Among 8 crystals that contain magnesium, we search for one with an effective electron mass of 0.176 mₑ within 0.007 mₑ. Candidates are computed one by one using PBEsol in FLEUR MaX-R8.1. Before the present calculations, each structure was relaxed with r2SCAN.

From earlier calculations, the band gap of every candidate is already known and is given in the following table.

```
candidate,structure,band gap (eV)
SrMgS2,P4/mmm,1.522
CsMgBi,P4/nmm,0.447
MgZnIn4O8,F-43m,1.581
CaMgS2,P4/mmm,2.101
MgCdSeS,Pmm2,1.522
SrMgTe2,R-3m,1.698
Mg2TaAlO6,Fm-3m,1.651
RbMgSb,P4/nmm,1.078
```

The choice of candidates relies on a trend from earlier results for crystals that contain magnesium: a larger band gap mostly goes with a larger effective electron mass.

The first candidate, CaMgS2, gives an effective electron mass of 0.334 mₑ. A smaller band gap is needed, and RbMgSb (1.078 eV) is calculated next, returning 0.173 mₑ. This identifies the crystal sought, which concludes the search.